## W2Te3Se (P3m1): finding the right biaxial strain in the (0001) plane for a target density

What biaxial strain in the (0001) plane puts the density of W2Te3Se (P3m1) at 10.13 g/cm³? Within 0.02 g/cm³ is good enough. We try settings one by one with SevenNet-l3i5+D3(BJ) in SevenNet 0.13.0. Runs are possible at -2.4, -1.6, -0.8 and 0 %. That's the full list.

First run: 0 %. Result: 9.88 g/cm³.
Our value is too low. Because stretching a crystal usually lowers its density, the next step is -0.8 %. It gives 9.98 g/cm³.
Still short of the target. We go further, to -2.4 %. There it's 10.18 g/cm³.
The target is caught between -2.4 % and -0.8 %. We go to -1.6 %, between the two, and get 10.07 g/cm³.
Between -2.4 % and -1.6 % there is nothing else to try. The target 10.13 g/cm³ lies between them, yet both results miss the tolerance. We report -2.4 %, with 10.18 g/cm³, as the closest. A straight line between the two suggests -2.04 %.

The table below lists every run so far, in order.

| strain (%) | density (g/cm³) |
|---|---|
| 0 | 9.88 |
| -0.8 | 9.98 |
| -2.4 | 10.18 |
| -1.6 | 10.07 |